In this exercise, the mean nearest-neighbour distance of 13 crystals that contain hafnium is calculated one at a time with r2SCAN+rVV10 in the unnamed plane-wave code until one comes within 0.03 Å of 2.02 Å.

The following table gives the mean atomic mass, which is known in advance for all candidates:

| candidate | structure | mean atomic mass (u) |
|---|---|---|
| HfPb3O8 | Immm | 77 |
| HfZnO3 | R-3 | 58 |
| Ba2HfTiO6 | P4mm | 60 |
| Zr2Hf3Se10 | P-3m1 | 101 |
| HfSi2GeO8 | Pmm2 | 36 |
| MgHfN2 | I4_1/amd | 58 |
| Hf4Se3S5 | Cm | 93 |
| Hf2Cd | I4/mmm | 156 |
| BaHf2PbO6 | Imm2 | 80 |
| HfNbRu2N4 | P3m1 | 66 |
| HfTl4SnF12 | P-3m1 | 75 |
| HfCdN2 | I4_1/amd | 80 |
| Hf2WMoO10 | Cm | 57 |

Among crystals that contain hafnium, earlier results show that a higher mean atomic mass mostly goes with a larger mean nearest-neighbour distance. We use this to choose the next candidate.

Starting with Hf4Se3S5, the result is 2.57 Å. With the value above the target, HfSi2GeO8 is chosen for its lower mean atomic mass of 36 u. It yields 1.79 Å. Taking a straight line through the last two points, the target falls at a mean atomic mass of about 53 u. Nearest among the rest is Hf2WMoO10 at 57 u, giving 1.88 Å. The result is too low, so the search moves to a higher mean atomic mass. For HfNbRu2N4, with 66 u, the value is 2.03 Å. The search among the candidates therefore ends with this crystal, whose result lies within the tolerance.